**Target density of states near the Fermi level of Nb3CN2 (Amm2) via control of thickness of a film with (010) faces**

Objective: find the thickness of a film with (010) faces at which the density of states near the Fermi level of Nb3CN2 (Amm2) reaches 1.2 states/eV per atom within 0.1 states/eV per atom. Each run is a PBEsol calculation in SIESTA 5.4.2. Runs are available only at the following settings: 4.6, 9.1, 13.7 and 18.3 Å.

The first run is made at 18.3 Å and gives 0.4 states/eV per atom. The initial run, at the outermost available setting, gave a value that is too low. One side of the range is left. 13.7 Å is tried next and yields 0.5 states/eV per atom. The target has not yet been reached in the direction of the last step, so the setting is moved further, to 4.6 Å. Result: 1.2 states/eV per atom. This is within the tolerance, and the search ends.